Selecting from films that contain sulfur by ionisation energy

Among 14 films that contain sulfur, which one has an ionisation energy of 5.524 eV, within 0.090 eV? To answer this, we calculate the ionisation energy with PBEsol in Quantum ESPRESSO 7.5, one candidate after another.

We begin with known results. Earlier calculations provide the mean nearest-neighbour distance of each candidate, as listed below.

| candidate | crystal structure | film | mean nearest-neighbour distance (Å) |
|---|---|---|---|
| Zn3BeSeS3(11-20) | R3m | 5.6 Å | 2.20 |
| BaZrS3(100) | Pnma | 3.5 Å | 2.56 |
| Ag2GeS3(010) | Cmc2_1 | 10.4 Å | 2.28 |
| SnS2(001) | Fd-3m | 7.8 Å | 2.52 |
| SrSO3(010) | P2_1/m | 10.5 Å | 1.73 |
| GaBSO2(010) | Ima2 | 18.0 Å | 1.66 |
| BeCdSeS(11-20) | R3m | 7.7 Å | 2.19 |
| Pb2TeS(010) | C2/m | 11.0 Å | 2.89 |
| Pb2SeS(11-20) | P3m1 | 4.2 Å | 2.74 |
| CsKS(110) | half-Heusler | 5.5 Å | 3.12 |
| BaCSNCl(010) | P2_1/m | 9.1 Å | 1.95 |
| CuAgS(010) | Pnma | 5.9 Å | 2.24 |
| BaS(110) | – | 11 Å, Ba at the surface | 3.07 |
| PbS(001) | rock salt | 17.7 Å | 2.79 |

Among films that contain sulfur, a larger mean nearest-neighbour distance mostly goes with a lower ionisation energy. We use this to guide the search.

1. First, BaS(110) is calculated. Its ionisation energy is 3.752 eV.
2. Too low. We move to a smaller mean nearest-neighbour distance and select Zn3BeSeS3(11-20), with 2.20 Å. There the value is 6.030 eV.
3. A straight line through the two latest results suggests a mean nearest-neighbour distance of about 2.39 Å. Since Ag2GeS3(010) lies nearest, at 2.28 Å, it is calculated next. The value is 5.582 eV.

This crystal meets the requirement, and the search ends.